Using HSE06@PBE in GPAW 26.7.0, we compute the minimum direct gap of 12 crystals that contain silver one by one until a candidate reaches 2.62 eV within 0.10 eV. A preceding relaxation with PBE provides the crystal structures used here. The following table gives the known mean atomic mass of each candidate.

| candidate | structure | mean atomic mass (u) |
|---|---|---|
| BaAg2S2 | P-3m1 | 83.44 |
| Ag2CO3 | C2/m | 45.96 |
| TlAgTe | Pnma | 146.62 |
| AgSe | Pnma | 93.42 |
| Ag2CO3 | P2_1/m | 45.96 |
| BaSrAg4O4 | C2 | 72.04 |
| BaAgF3 | cubic perovskite | 60.44 |
| NaAgCl2 | R-3m | 50.44 |
| AgIO4 | I-42m | 49.79 |
| Ag2GeS3 | Cmc2_1 | 64.09 |
| SrAgSeF | P4/nmm | 73.36 |
| Na3Ag3Au2Se4 | Cm | 91.87 |

The choice of candidates follows a trend seen in earlier results for crystals that contain silver. In these, a higher mean atomic mass usually comes with a smaller minimum direct gap.

NaAgCl2 comes first, with a calculated minimum direct gap of 4.09 eV. A higher mean atomic mass should lower the result, so we calculate Na3Ag3Au2Se4, with 91.87 u, and find 1.36 eV. A linear estimate from the last two results places the target near a mean atomic mass of 72.75 u. The nearest remaining candidate, SrAgSeF with 73.36 u, yields 1.98 eV. The result lies below the target, which points to BaAgF3 with its lower mean atomic mass of 60.44 u. It yields 4.08 eV. From a straight line through the two most recent results, the target corresponds to a mean atomic mass of about 69.42 u. The closest remaining crystal is BaSrAg4O4 (72.04 u), with a result of 2.68 eV. This makes it the crystal sought, and the search stops here.